The question here is which biaxial strain in the (100) plane brings the minimum direct gap of HgCl (I4/mmm) to 2.59 eV within 0.02 eV, and we address it with rev-vdW-DF2 in VASP. Runs were possible at -2, -1, 0, +1 and +2 % and at no other settings, which limits the question to these points.

The search opens with a run at -1 %, which gives 2.91 eV. The value is too high. Because one run cannot indicate the direction, a second one at 0 % is needed, and it gives 2.84 eV.

The last step went the right way but not far enough, so the next run is at +2 %, further on. It gives 2.58 eV. This lies within the tolerance, so the search ends here.

Each run described in this section appears in the table below, arranged in the order in which it was made.

| strain (%) | minimum direct gap (eV) |
|---|---|
| -1 | 2.91 |
| 0 | 2.84 |
| 2 | 2.58 |